### Finding the strain along a shortest lattice vector under uniaxial stress for a target ionisation energy in GeSe (single layer)

At which strain along a shortest lattice vector under uniaxial stress does the ionisation energy of GeSe (single layer) come to 4.423 eV, within 0.007 eV? This is answered with calculations in GPAW, using PBEsol. The available settings are limited to 0, +0.8, +1.6 and +2.4 %.

The search starts at 0 %. The result is 4.277 eV. The first run was made at a setting at one end of the range, and its value was too low, so only settings on one side remain. The next run therefore uses +1.6 %, which gives 4.408 eV. The change was in the right direction. It was too small. A run further on, at +2.4 %, gives 4.427 eV. This is within the tolerance of the target. The search stops here. Exactly 4.423 eV would lie at about +2.232 %. This follows from interpolating between the runs.